The question here is at which pressure the minimum direct gap of CdS (wurtzite) reaches 1.28 eV, within 0.01 eV. I answer it with calculations using PBE+D3 in GPAW. Structural relaxation was done beforehand with PBEsol. The calculations can be set up at 0, 1.5, 3, 4.5 and 6 GPa, and at no other settings.

I start at 0 GPa, which gives 1.22 eV.

The value from the first run, taken at an end of the range, was too low. The settings left to try all lie on the same side of it. Of these, 3 GPa is next, with a result of 1.32 eV.

The straight line through the two latest points crosses the target at roughly 1.8 GPa. At 1.5 GPa, the nearest setting, the value is 1.28 eV.

The result is within the tolerance, so no further runs are needed. The search took three runs in total.

Below is the full list of these runs, in the order in which they were run.

| pressure (GPa) | minimum direct gap (eV) |
|---|---|
| 0 | 1.22 |
| 3 | 1.32 |
| 1.5 | 1.28 |